**Screening crystals that contain scandium by maximum zone-centre phonon frequency without LO shift**

The question is which of 14 crystals that contain scandium has a maximum zone-centre phonon frequency without LO shift of 356.24 cm⁻¹, within 20.00 cm⁻¹. I calculated the maximum zone-centre phonon frequency without LO shift one candidate at a time with PBEsol in VASP.

Earlier calculations give the volume per atom of each candidate, listed in the table below.

| candidate | structure | volume per atom (Å³) |
|---|---|---|
| Sr2ScTaO6 | Amm2 | 13.2 |
| YScIn2N4 | P2/m | 12.6 |
| Ca2ScNbO6 | Pmm2 | 13.1 |
| Sc2AlGaS6 | R3 | 19.2 |
| Sc2SiGeO7 | Cm | 11.9 |
| ScAlAsP | Pmn2_1 | 22.2 |
| ScZn2Au | Heusler | 15.8 |
| LaScInN3 | I4mm | 14.2 |
| YScN2 | P4/nmm | 12.8 |
| Sc2AlGaSe6 | R3 | 22.3 |
| YSc2GaN4 | C2/m | 11.6 |
| ScIn2N3 | P-3m1 | 12.1 |
| Sc2AlGaO6 | R3 | 10.4 |
| YScIn2N4 | R3m | 12.6 |

Among crystals that contain scandium, a larger volume per atom has mostly gone with a lower maximum zone-centre phonon frequency without LO shift in earlier results. I relied on that when picking candidates.

The first candidate is YScIn2N4 (R3m), and its maximum zone-centre phonon frequency without LO shift comes out as 588.80 cm⁻¹. With the value too high, the next candidate is Sc2AlGaS6, with a larger volume per atom (19.2 Å³). It yields 355.05 cm⁻¹. So this is the crystal I was looking for.